To find, among 16 crystals of space group I4_1/a, the one with a maximum zone-centre phonon frequency without LO shift of 1443.48 cm⁻¹, within 40.00 cm⁻¹, I calculated the candidates one by one using MACE-MPA-0 in MACE 0.3.16. Earlier calculations give the volume per atom for every candidate, and I have collected these in the following table.

```
candidate  volume per atom (Å³)
In4Au                    25.577
NbAlO4                   10.117
Au2PbO4                  14.601
ScNbO4                   11.373
LaNbS4                   24.698
NbBiO4                   13.771
HfTaO4                   11.272
ScTaO4                   11.232
LuSbO4                   12.337
K2Si2O5                  16.845
ZrCo2H4                   7.575
HfNbO4                   11.186
ZnAu2O4                  12.621
LuNbO4                   12.215
CeAsO4                   13.272
ZrNb2H4                   9.847
```

Among crystals of space group I4_1/a, a larger volume per atom has mostly gone with a lower maximum zone-centre phonon frequency without LO shift in earlier results, which helped decide which candidate to try.

To begin with I took NbBiO4, which gave 722.27 cm⁻¹. Since the result was below the target, I moved to ZrCo2H4, with a smaller volume per atom of 7.575 Å³, and got 1428.89 cm⁻¹. That makes this crystal the one being looked for, and the search stops here.